## Finding the biaxial strain in the (0001) plane that gives NaN3 (R-3m) a specified volume per atom

This problem asks for the biaxial strain in the (0001) plane that brings the volume per atom of NaN3 (R-3m) to 14.43 Å³, within 0.04 Å³. Each run is an r2SCAN calculation in GPAW. Calculations can be carried out only at the following settings: -1.6, -0.8, 0, +0.8 and +1.6 %.

A first run is made at 0 %. It gives 14.27 Å³.

It is known that stretching a crystal usually gives it more volume. As the value so far is too low, the next setting lies on the side this indicates, and the run at +0.8 % gives 14.45 Å³. This result is acceptable within the tolerance, which ends the search.